## Locating a crystal with a chosen elastic constant C33 among crystals of space group P-3m1

We look for a crystal among 10 crystals of space group P-3m1 whose elastic constant C33 is 663.5 GPa, to within 20.0 GPa. Each candidate is calculated separately with PBEsol, using the unnamed plane-wave code.

Previous calculations provide the mean nearest-neighbour distance of all candidates, and we summarise them in the table that follows.

| candidate | mean nearest-neighbour distance (Å) |
|---|---|
| Nb2VC3 | 2.1585 |
| AlInCu2O4 | 1.8895 |
| Ni5CuSn6 | 2.5434 |
| HfTaC2 | 2.2854 |
| HfNbC2 | 2.2947 |
| MgCdTe2 | 2.9803 |
| AgPdSn2 | 2.7386 |
| Nb3Mo3C2N4 | 2.1907 |
| WMo3N4 | 2.1498 |
| ZnIn2Ni | 2.5215 |

The choice is guided by earlier results for crystals of space group P-3m1. In those, crystals with a larger mean nearest-neighbour distance mostly show a lower elastic constant C33.

1. For HfTaC2, the first candidate, the elastic constant C33 is 694.2 GPa.
2. The value exceeds the target. A candidate with a larger mean nearest-neighbour distance is HfNbC2 (2.2947 Å), and its result is 651.9 GPa.

The search ends with HfNbC2, whose value of 651.9 GPa meets the target of 663.5 GPa, after two runs.